Tuning the volume per atom of Si5GeC4 (I-4) by share of Si replaced by Sn

The question for Si5GeC4 (I-4) is which share of Si replaced by Sn puts its volume per atom at 12.31 Å³, allowing 0.30 Å³ either way. We find out with PBE calculations in the unnamed code. Calculations were possible only at 0, 40, 60, 80 and 100 %.

Starting with 60 %, we get 15.59 Å³.
This is too high, but a single point does not show the direction, so we make a second run at 40 %. The result is 14.36 Å³.
Drawing a straight line through the last two results, we expect the target at about 7 %. The nearest setting we can use is 0 %. It gives 12.23 Å³.
The result is within the tolerance, so the search is complete after three runs in total.

For reference, every run from this section is collected in the following table, in the order it was carried out.

| share replaced (%) | volume per atom (Å³) |
|---|---|
| 60 | 15.59 |
| 40 | 14.36 |
| 0 | 12.23 |